# The Debye temperature of crystals of three elements: looking for a match

The task is to find, among 8 crystals of three elements, a crystal with a Debye temperature of 825.0 K give or take 20.0 K. We work through the candidates one by one, using MACE-MPA-0+D3(BJ) in MACE. From earlier calculations, we already know the volume per atom of each candidate. The table below lists these values.

| candidate | volume per atom (Å³) |
|---|---|
| SiGe5N8 (R-3m) | 9.7 |
| ScAlO3 (R-3) | 10.1 |
| GaSiO3 (P-31m) | 11.6 |
| Ce3ZrO8 (C2/m) | 12.8 |
| CuAgCl2 (P4/mmm) | 18.9 |
| Lu2SO2 (Ima2) | 16.1 |
| GaAlSb2 (Cm) | 28.8 |
| HfSiO4 (Pmn2_1) | 10.1 |

Earlier results show that, for crystals of three elements, the Debye temperature is mostly lower where the volume per atom is larger. This is the rule we use to pick candidates.

We begin with CuAgCl2, which gives 153.2 K.

Too low. The next candidate should have a smaller volume per atom, so we pick SiGe5N8, with 9.7 Å³, and get 812.2 K.

That makes this crystal the one we wanted, and the search is done.